At what uniaxial strain along z does the volume per atom of ZnO (wurtzite) reach 11.93 Å³, within 0.02 Å³? Calculations with PBEsol in the unnamed code answer this question. Only the settings 0, +0.6, +1.2, +1.8, +2.4 and +3 % can be computed.

The search starts at +3 %, where the value is 12.13 Å³.
The value so far is too high. It is known that stretching a crystal usually gives it more volume. The next setting is therefore +2.4 %, on the side this points to. It gives 12.06 Å³.
The last two runs define a straight line. It meets the target at roughly +1.29 %, so the next run is at +1.2 %. The value is 11.92 Å³.
With this result the target is met within the tolerance. In total the search took three runs.